## Looking among films that contain scandium for a given ionisation energy

Target: an ionisation energy of 7.272 eV (tolerance 0.100 eV) among 13 films that contain scandium. I run LDA in CP2K 2026.2 on one candidate after another. The geometries come from an earlier relaxation with PBEsol.

For each candidate the band gap is already known from earlier calculations, as follows.

\begin{tabular}{lrrr}
\hline
candidate & crystal structure & film & band gap (eV) \\
\hline
ScZnInO4(11-20) & R3m & 8.5 Å & 1.825 \\
ScAlCu2O4(010) & C2/m & 6.1 Å & 1.970 \\
Sc2O3(0001) & P-3m1 & 22.2 Å & 3.523 \\
ScGa2InN4(010) & – & 12 Å, Sc at the surface & 1.007 \\
ScInO3(100) & C2/m & 17.2 Å & 1.982 \\
Sc2SeSO(11-20) & P6\_3mc & 5.3 Å & 1.421 \\
Sc2AlN3(100) & Cmc2\_1 & 5.3 Å & 0.876 \\
NaSc2AgO4(010) & C2/m & 4.8 Å & 1.501 \\
Sc3AlInN5(110) & I4mm & 6.7 Å & 0.957 \\
Y2Sc2InN5(010) & Immm & 9.3 Å & 0.643 \\
ScAlO3(11-20) & R3c & 5.1 Å & 3.486 \\
Sc2SnO5(001) & Cmcm & 10.4 Å & 3.205 \\
Sc2Al3InN6(10-10) & P31m & 9.8 Å & 2.120 \\
\hline
\end{tabular}

In earlier results for films that contain scandium, band gaps and ionisation energies mostly rise together, a larger band gap with a higher ionisation energy. That guides which candidate I try. The first crystal I calculate is Sc3AlInN5(110), with an ionisation energy of 4.215 eV. That is below the target. I move to a larger band gap and take ScAlO3(11-20) (3.486 eV), which gives 6.774 eV. Below target, so I go to Sc2O3(0001), with a larger band gap of 3.523 eV, and get 7.290 eV. This crystal meets the target of 7.272 eV, and the search is over.